## AlRu (CsCl type) and the strain along [110] under uniaxial stress needed for a target Fermi velocity

At which strain along [110] under uniaxial stress does the Fermi velocity of AlRu (CsCl type) reach 5.767 ×10⁵ m/s, within 0.007 ×10⁵ m/s? Calculations with PBEsol in CP2K answer this. We can compute the crystal only at -2.4, -1.2, 0, +1.2 and +2.4 %.

Starting at +2.4 %, we get 5.624 ×10⁵ m/s. No setting lies past the first one, and that first run gives a value that is too low. The search therefore turns to the remaining side and tries 0 %, which produces 5.719 ×10⁵ m/s. A linear estimate places the target around -1.2 %. We take the nearest setting, -1.2 %, and obtain 5.745 ×10⁵ m/s. A linear estimate from the last two results points to about -2.2 %. We run the closest setting, -2.4 %, and get 5.763 ×10⁵ m/s. That is within the tolerance, so the search stops here.